This report tracks a search among 14 crystals of space group P4/mmm for a volume per atom of 26.358 Å³ within 0.600 Å³, using PBEsol in VASP, one candidate per run. For guidance, the table gives the mean atomic mass of every candidate, already known.

| candidate | mean atomic mass (u) |
|---|---|
| Fe3Pd4Pt | 99 |
| Y2AlRuO6 | 40 |
| NbAl6W | 55 |
| Li5AgSO2 | 23 |
| CeMo2Si2C | 67 |
| ZrSn2Pb3O9 | 73 |
| Fe2NiRu | 68 |
| HfMoCN | 75 |
| AuAs3 | 105 |
| InAs | 95 |
| LaPbTe2 | 150 |
| Ba3HfSn2O9 | 65 |
| CsZn4Bi2As | 111 |
| NaScZr2O6 | 35 |

In earlier results for crystals of space group P4/mmm, the volume per atom is mostly larger where the mean atomic mass is higher. This is used to pick candidates.

1. Li5AgSO2 comes first and gives 12.899 Å³.
2. Since the value is too low, we pick InAs, whose mean atomic mass is higher at 95 u. The result is 23.144 Å³.
3. The last two results, joined by a straight line, point to a mean atomic mass near 118 u. Among those left, CsZn4Bi2As at 111 u is closest, and it gives 26.485 Å³.

With the target, 26.358 Å³, met, this is the crystal sought. The search ends after three runs.